Using VASP with PBE, we calculate the band gap of 10 films that contain lutetium one at a time until one comes within 0.10 eV of 3.65 eV. Earlier calculations give the mean nearest-neighbour distance of each candidate, as listed below.

```
candidate            crystal structure                     film  mean nearest-neighbour distance (Å)
Lu2Sc2BiSb2P(11-20)                  –    9 Å, P at the surface                                 2.74
LuY(0001)                            –   11 Å, Y at the surface                                 3.43
LuYV2O8(100)                     I-4m2                    3.6 Å                                 1.81
LuAu(110)                    CsCl type                   20.0 Å                                 3.02
LiLu(0001)                           –  11 Å, Li at the surface                                 3.28
LaLuSb2(001)                         –  13 Å, Lu at the surface                                 3.11
LuF3(11-20)                      P-3m1                    5.8 Å                                 2.13
LuInAu2(110)                   Heusler                    4.9 Å                                 2.92
Lu2O3(0001)                      P-3m1                    5.8 Å                                 2.23
LaLuS3(100)                     P2_1/m                   20.6 Å                                 2.71
```

For films that contain lutetium, a larger mean nearest-neighbour distance has mostly gone along with a smaller band gap in earlier results. That trend guides which candidate to try.

Our first calculation, for LuAu(110), yields 0.00 eV.

With the result below the target, we try Lu2O3(0001), whose mean nearest-neighbour distance of 2.23 Å is smaller. Its result is 3.61 eV.

That settles it: this is the crystal the search set out to find.